Among 9 crystals of three elements, the search looks for one with a minimum direct gap of 1.50 eV (within 0.07 eV). Each candidate is calculated separately with vdW-DF-cx in VASP. Before these calculations, all structures were relaxed with a different method, PBE. For every candidate, the mean atomic mass is already known. It is given in the following table.

| candidate | structure | mean atomic mass (u) |
|---|---|---|
| Zn4BeS5 | I-4m2 | 43 |
| PtSiS | P2_13 | 85 |
| Zn4BeSe5 | I-4m2 | 67 |
| Zn4BeTe5 | I-4m2 | 91 |
| ScGaO3 | R32 | 33 |
| PbTiO3 | P4mm | 61 |
| HfSnO4 | I4_1/amd | 60 |
| HfSiC2 | P6_3mc | 58 |
| AlGa4As5 | Cm | 68 |

Within crystals of three elements, previous results show an opposite trend between the two properties: as the mean atomic mass increases, the minimum direct gap mostly decreases. The next candidate is chosen with this in mind.

First, HfSnO4 is calculated. Its minimum direct gap is 2.45 eV.

That is above the target. The next candidate therefore has a higher mean atomic mass: PtSiS, at 85 u, which gives 1.54 eV.

This crystal fits the search, and no further candidates are needed.